For NaInS2 (R-3m), the biaxial strain in the (0001) plane is sought at which the minimum direct gap equals 1.899 eV within a tolerance of 0.030 eV. The calculations are done with PBEsol in the unnamed plane-wave code. Only the settings 0, +1, +2 and +3 % are available for the runs.

At 0 %, the first calculation yields 2.004 eV. The first run, at the extreme setting, gave a value that was too high, which leaves only one direction open. The run at +2 % comes next and yields 1.988 eV. Since the last step went the right way but fell short, the next run is at +3 %. It yields 1.818 eV. No available setting meets the target of 1.899 eV. The neighbouring settings +2 % and +3 % bracket it, yet both results fall outside the tolerance. The nearest is +3 %, at 1.818 eV, and linear interpolation between the two places the target at about +2.5 %.